For NaBr (rock salt), we look for the biaxial strain in the (001) plane that brings the band gap to 4.04 eV, allowing a deviation of 0.01 eV, and we do so by running PBE calculations in FLEUR MaX-R8.1. We should keep in mind that runs are possible only at -1.2, 0, +1.2 and +2.4 %.

Starting at 0 %, we obtain 4.09 eV. This is too high, and a single run does not tell us which way to move, so we make a second run at +2.4 %. It gives 3.98 eV. By a linear estimate from the last two runs, the target should lie at about +1.1 %. The run at +1.2 %, the nearest setting available, gives 4.03 eV. This meets the target of 4.04 eV within the tolerance, which brings the search to an end.

To summarise the procedure, the table lists every run described so far, in the sequence in which it was performed.

| strain (%) | band gap (eV) |
|---|---|
| 0 | 4.09 |
| 2.4 | 3.98 |
| 1.2 | 4.03 |